The target is a Debye temperature of 177.0 K with a tolerance of 6.0 K, among 12 crystals that contain tin. Calculations use PET-OMat-S in UPET, one candidate at a time.

Earlier calculations give the mean nearest-neighbour distance of each candidate:

| candidate | mean nearest-neighbour distance (Å) |
|---|---|
| Si4Ge3SnPbC3 (Cm) | 2.0980 |
| Co2NiAuSn4 (P2/m) | 2.5927 |
| CuAgSn (half-Heusler) | 2.6805 |
| SiGe2Sn (P-4m2) | 2.5152 |
| CsRbSnCl6 (F-43m) | 2.7596 |
| Ba2SnPbS4 (P2_1) | 2.8041 |
| HgSnTeS (P4/mmm) | 2.8342 |
| Ni2CuAuSn2 (P-3m1) | 2.6399 |
| Sn2SeS (R-3m) | 2.9573 |
| SnC3 (P-4m2) | 1.8058 |
| SiGeSn3 (Pm) | 2.6256 |
| CoNiSn (P3m1) | 2.5266 |

In earlier results on crystals that contain tin, the Debye temperature was mostly lower for those with a larger mean nearest-neighbour distance. This trend guides the choice.

We begin with SiGe2Sn. Its Debye temperature comes out as 304.6 K. Since the value exceeds the target, we pick HgSnTeS, with a larger mean nearest-neighbour distance of 2.8342 Å. Its result is 177.6 K. This is the crystal the search was looking for. It took two runs.